In this exercise we ask at which share of N replaced by C the lattice parameter c of Sc2AlN3 (P2/m) reaches 7.616 Å, within 0.003 Å. We answer the question with SevenNet-l3i5 calculations in SevenNet. Keep in mind that runs are available only at 0, 4.17, 8.33 and 16.67 %, so the answer has to be one of these values.

At 16.67 %, where we start, the calculation gives 7.668 Å. Since the first run already sat at an end of the range and came out too high, the search can only move the other way. 4.17 % gives 7.624 Å. The linear estimate based on the last two runs is about 1.9 %. Since 0 % is the nearest setting we have, we run there and find 7.615 Å. That is close enough to the target of 7.616 Å, and the search stops after three runs.